### The strain along [100] under uniaxial stress that gives ZrHfO4 (P-4m2) a chosen uniaxial stress

At which strain along [100] under uniaxial stress does the uniaxial stress of ZrHfO4 (P-4m2) reach 4.2 GPa? A deviation of 0.4 GPa is allowed. The runs use PBE in VASP. The settings at which a calculation may be performed are restricted to -2, -1, +1 and +2 %.

The first run is at +1 %. It gives 2.0 GPa.

So far the result was too low. It is known that more stretching needs more tensile stress. That pointed to +2 % as the next setting. The run gave 4.0 GPa.

The target is 4.2 GPa, and this is within the tolerance. We stop here.